### Finding the biaxial strain in the (10-10) plane that gives ZnHgSeS (P3m1) the wanted density

To find the biaxial strain in the (10-10) plane that brings the density of ZnHgSeS (P3m1) to 6.421 g/cm³, within a tolerance of 0.020 g/cm³, a sequence of HSE06 calculations was run with VASP. In practice this question can only be addressed at -4.5, -3, -1.5 and 0 %, since these are the only settings at which runs are possible.

The opening run is made at -1.5 % and returns 6.476 g/cm³.

The result so far was too high, and since stretching a crystal usually lowers its density, the next run used 0 %, which gave 6.378 g/cm³. No available setting satisfies the target of 6.421 g/cm³. The results for the adjacent settings -1.5 % and 0 % lie on either side of it without coming within the tolerance, and the nearer of them, 0 %, gives 6.378 g/cm³. Interpolating linearly between the two suggests that the target would be reached at about -0.7 %.